Search over pressure for a target mean nearest-neighbour distance in SrBi2O6 (P-31m)

For SrBi2O6 (P-31m), we look for the pressure that gives a mean nearest-neighbour distance of 2.1379 Å within 0.0020 Å, using PBEsol calculations in VASP 6.6.1. Runs are possible only at 0, 2.5, 5 and 7.5 GPa, and the search therefore stays within this set.

We start at 0 GPa and obtain 2.1702 Å. So far the value is too high. We know that pressure usually brings the atoms closer together. The next run therefore uses 2.5 GPa and returns 2.1577 Å. From a linear estimate through the last two points, the target lies at about 6.5 GPa. At the nearest setting, 7.5 GPa, we find 2.1372 Å. This is close enough to the target of 2.1379 Å, and the protocol ends after three runs.